The goal is the share of Ag replaced by K that brings the volume per atom of AgCl (rock salt) to 27.071 Å³, with a tolerance of 0.500 Å³. The runs use PBEsol in Quantum ESPRESSO. The search is limited to the settings 0, 25, 50, 75 and 100 %.

At 50 %, the first calculation yields 24.427 Å³. This is too low, and one run does not show which way to move, so the second run goes to 25 %. It gives 22.098 Å³. From a linear estimate on the last two points, the target lies at about 78 %. The run at the nearest setting, 75 %, gives 27.193 Å³. This value falls within the tolerance, and the search concludes.

The following table collects every run from this report in the order of execution.

```
share replaced (%)	volume per atom (Å³)
50	24.427
25	22.098
75	27.193
```